## Picking a crystal by its density from crystals of space group P3m1

Task: among 10 crystals of space group P3m1, find one with a density of 6.810 g/cm³ ± 0.200 g/cm³. Each candidate is calculated separately with PBEsol in VASP. The mean atomic mass of each candidate, known beforehand, is listed below.

```
candidate	mean atomic mass (u)
AlIn3AsN3	61
Ti3Nb2W3N8	62
MnSnPN	55
BaTiS3	56
BeGeBi2	125
Hf2TiPb3O9	78
Y2AsN	67
Al3CoNiRh	50
Fe3CoPd2	73
ScInB2N4	30
```

In earlier results for crystals of space group P3m1, mean atomic masses and densities mostly rise together: a higher mean atomic mass, a higher density. The selection follows this trend.

Starting with Ti3Nb2W3N8, the density comes out at 10.311 g/cm³. The value exceeds the target, so the next candidate has a lower mean atomic mass. ScInB2N4, at 30 u, gives 4.829 g/cm³. From the last two results, a linear estimate puts the target near a mean atomic mass of 42 u. The next candidate is therefore Al3CoNiRh, with 50 u. It gives 6.867 g/cm³. This is the crystal that was looked for. Total: three runs.